The question is which of 11 films with (100) faces has a surface energy of 0.5 J/m², within 0.1 J/m². The surface energy is calculated for one candidate at a time with r2SCAN in VASP. Earlier calculations already give the mean nearest-neighbour distance for every candidate. These values are collected in the following table.

| candidate | crystal structure | film | mean nearest-neighbour distance (Å) |
|---|---|---|---|
| TiSi(100) | Pnma | 9.7 Å | 2.45 |
| IrRuO4(100) | P-42_1m | 6.7 Å | 1.93 |
| HfNbO4(100) | P-42_1m | 9.6 Å | 1.95 |
| NiGe(100) | Pnma | 10.6 Å | 2.34 |
| Cd2SeS(100) | Pmn2_1 | 4.3 Å | 2.50 |
| Al2InSb3(100) | I-4m2 | 8.9 Å | 2.69 |
| Hf2N2O(100) | C2/m | 4.4 Å | 2.03 |
| Ca4Bi2O(100) | I4/mmm | 4.7 Å | 2.66 |
| VO2(100) | P4_2/mnm | 6.8 Å | 1.83 |
| LuNi2B2C(100) | I4/mmm | 6.9 Å | 1.82 |
| BaZrS3(100) | Pnma | 14.2 Å | 2.60 |

Among films with (100) faces, the mean nearest-neighbour distance and the surface energy have mostly moved in opposite directions in earlier results: where the mean nearest-neighbour distance is larger, the surface energy is usually lower. The search uses this as a guide. The first candidate is VO2(100), and its surface energy comes out as 0.8 J/m². The result is above the target. I turn to a crystal with a larger mean nearest-neighbour distance, HfNbO4(100) (1.95 Å), which gives 1.1 J/m². HfNbO4(100) does not follow the rule of thumb: its result moved away from the target. So mean nearest-neighbour distance is not the whole story. The search goes on. Since the value is too high, a larger mean nearest-neighbour distance is needed. Hf2N2O(100) has 2.03 Å and gives 2.1 J/m². The result for Hf2N2O(100) moved away from the target, against the rule of thumb, so mean nearest-neighbour distance is not all that matters. The search continues. Since the value is too high, a larger mean nearest-neighbour distance is needed. Al2InSb3(100) has 2.69 Å and gives 0.6 J/m². This is the crystal that was looked for, so the search ends here.